**Finding the strain along [110] under uniaxial stress at which Ir (fcc) reaches a target Fermi velocity**

The goal is a Fermi velocity of 7.96 ×10⁵ m/s for Ir (fcc), within 0.01 ×10⁵ m/s, by adjusting the strain along [110] under uniaxial stress. The runs below were done with PBEsol in the unnamed plane-wave code. Of all the settings one might want, only -0.8, 0, +0.8 and +1.6 % can actually be computed.

A first run at 0 % comes out at 8.01 ×10⁵ m/s.
The value is above the target. With only one point the direction is unknown, so I tried −0.8 % next, which gives 8.04 ×10⁵ m/s.
From a straight line through the two most recent results, the target should be at about +1.33 %. The run at +1.6 %, as close as possible to that, gives 7.87 ×10⁵ m/s.
The target lies between the results at 0 % and +1.6 %, so the next run is at +0.8 %, between the two. It gives 7.95 ×10⁵ m/s.
That is within tolerance of the target, so the search stops here.
Interpolated between the calculated points, the setting for exactly 7.96 ×10⁵ m/s is roughly +0.667 %.